The question is which of the 12 crystals that contain tungsten reaches a mean nearest-neighbour distance of 2.58 Å within 0.03 Å. Each candidate gets its own calculation with r2SCAN in GPAW. The mean atomic mass of each candidate is listed below. These values are already known.

| candidate | structure | mean atomic mass (u) |
|---|---|---|
| TaW | Cmme | 182.4 |
| HfTiWC2 | R3m | 86.8 |
| W2Mo3N5 | P-6m2 | 72.6 |
| Ti3Cu5IrW | Amm2 | 83.7 |
| Ta3Nb2WC6 | P-62m | 82.0 |
| Al7Pt3WMo | P312 | 87.8 |
| TiWSi2 | Pmc2_1 | 72.0 |
| Ti2WSi3Ge3 | C2 | 64.6 |
| Hf2WMoO10 | Pm | 56.9 |
| VWC | Pna2_1 | 82.3 |
| WMoPb2O8 | I-4 | 68.5 |
| NbWO4 | I-4m2 | 56.8 |

For crystals that contain tungsten, earlier results link mean atomic mass and mean nearest-neighbour distance. A higher mean atomic mass usually comes with a larger mean nearest-neighbour distance. The next candidate is chosen on this basis. The search starts with Hf2WMoO10. The result is 1.87 Å. That is too low. The next candidate has a higher mean atomic mass. It is Al7Pt3WMo, at 87.8 u, and it gives 2.68 Å. A linear estimate from the last two results gives a mean atomic mass of about 84.0 u. The nearest remaining candidate is Ti3Cu5IrW, with 83.7 u. Its result is 2.58 Å. Its value meets the target of 2.58 Å. This is the crystal that was looked for.